Aim: among 10 crystals of space group R3, find one with a band gap of 2.7 eV, within 0.1 eV. Candidates are calculated one by one with PBE in CP2K.

From earlier calculations, the candidates have the following values of volume per atom.

| candidate | volume per atom (Å³) |
|---|---|
| Hf3Nb3SnSb | 20.4 |
| Pt4Bi7Sb | 26.5 |
| AlRuBi2O6 | 12.2 |
| Co3IrSi4 | 11.6 |
| BaHfFe2O6 | 12.7 |
| Na2TiMoO6 | 11.8 |
| LiTaNbHO6 | 9.9 |
| Li2NbAsO6 | 10.8 |
| Al3Pd3PtGe | 15.0 |
| Mg2ZrTiO6 | 11.4 |

Earlier results for crystals of space group R3 show that those with a larger volume per atom mostly have a smaller band gap. This guides the choice here, though the rule is drawn from crystals of space group R3 only. The search starts with LiTaNbHO6, whose band gap comes out at 2.9 eV. That is too high, so next comes a crystal with a larger volume per atom: Li2NbAsO6, at 10.8 Å³. It gives 2.7 eV. That result meets the target of 2.7 eV, and the search stops after two runs.